Calculations with PBE0@PBE in GPAW were used to determine the pressure at which Li4Cd2GeSnS8 (Pm) attains a band gap of 3.993 eV, within 0.005 eV. The crystal structures used here had previously been relaxed with r2SCAN. Within this study, runs can be made at 0, 0.5, 1 and 2 GPa and at no other setting.

We started at 0 GPa, which gives 3.887 eV. 0.5 GPa was tried next, because the first run, made at the end of the range of settings, gave a value that was too low and left candidates on one side only. It gave 3.915 eV. At 2 GPa, the setting closest to the linear estimate of 1.89 GPa, the result is 3.994 eV. No further settings were tried, as this value falls within the tolerance. The search thus required three runs.